**Search over the pressure for a target volume per atom of AlBSbN (Pmm2)**

The aim was to find the pressure at which the volume per atom of AlBSbN (Pmm2) reached 15.7 Å³ within 0.1 Å³. This was determined from PBE+D3(BJ) calculations in VASP. The grid of settings comprised 0, 1.5, 3 and 4.5 GPa only.

The first run, at 3 GPa, gave 14.8 Å³.

The result was too low. It is known that pressure lowers the volume per atom. The search therefore moved to 0 GPa, and this run gave 15.6 Å³.

The value was within the tolerance, and the search was complete after two runs.